It is to be found which of 14 crystals that contain copper reaches an elastic constant C12 of 162.32 GPa to within 6.00 GPa. For this, PET-MAD-S 1.6 calculations in UPET 0.3.1 are run on one candidate at a time. The following table lists the formation energy of the candidates, taken from earlier calculations.

| candidate | structure | formation energy (eV/atom) |
|---|---|---|
| In2CuBiSe2 | I-4m2 | -0.3282 |
| Cu2HgSiTe4 | I-4 | -0.1355 |
| Cu2HgSnSe4 | I-4 | -0.3255 |
| In4CuAg | I422 | -0.0076 |
| TiCu | WC type | 0.1276 |
| InCuSeS | P-4 | -0.6022 |
| TaNbCu6Te8 | P-42m | -0.3486 |
| Al2CuRh | P3m1 | -0.2298 |
| Ga2CuGeN4 | P-6m2 | -0.0249 |
| Ga2CuPS2 | I-4m2 | -0.6503 |
| LaCuAsCl | R3m | -0.9990 |
| Cu3SeS2 | P3m1 | -0.2599 |
| AlCu2Ag | F-43m | -0.0545 |
| BaCuTe2 | P4/nmm | -1.1034 |

The selection is guided by a trend seen in earlier results for crystals that contain copper: where the formation energy is higher, the elastic constant C12 is mostly higher as well.

A first calculation was made for Cu2HgSnSe4, giving 49.63 GPa. The value is too low. The search moves to a higher formation energy. For TiCu, with 0.1276 eV/atom, the result is 165.99 GPa. The result matches the target, 162.32 GPa, and this crystal is accepted. The search is completed after two runs.